# Screening crystals of space group Imma by band gap

The question was which of 12 crystals of space group Imma has a band gap of 0.68 eV, to within 0.10 eV. I calculated the band gap for one candidate at a time with r2SCAN in the unnamed code.

The candidates' mean nearest-neighbour distances, from calculations done earlier, are set out in this table:

| candidate | mean nearest-neighbour distance (Å) |
|---|---|
| RuW | 2.736 |
| Si2GeN4 | 1.823 |
| TaAlCu | 2.601 |
| ZrPtS4 | 2.447 |
| LuZr2AlO7 | 2.063 |
| NbCrMo | 2.659 |
| CoNi3Si8 | 2.302 |
| Y2Cu2SeSO2 | 2.325 |
| LiCo2O4 | 1.843 |
| MgGaInO4 | 2.021 |
| SnSeS | 2.630 |
| HfSnTe4 | 2.907 |

I chose candidates with one trend in mind: in earlier results for crystals of space group Imma, those with a larger mean nearest-neighbour distance tend to have a smaller band gap.

1. For MgGaInO4, the first candidate, the band gap came out as 2.93 eV.
2. Being above the target, this pointed towards a larger mean nearest-neighbour distance, so I took RuW next, with a mean nearest-neighbour distance of 2.736 Å, and got 0.00 eV.
3. Fitting a straight line to the last two results gives a mean nearest-neighbour distance of 2.570 Å or so for the target. Among the rest, TaAlCu is closest at 2.601 Å, and its value came to 0.00 eV.
4. Since the result is below the target, I picked Y2Cu2SeSO2, whose mean nearest-neighbour distance is smaller, at 2.325 Å. It came out at 1.84 eV.
5. A straight line through the last two results puts the target at a mean nearest-neighbour distance of about 2.499 Å. Of those left, ZrPtS4 comes nearest with 2.447 Å, and it gave 0.77 eV.

So this is the crystal in question, and the search ended after five runs.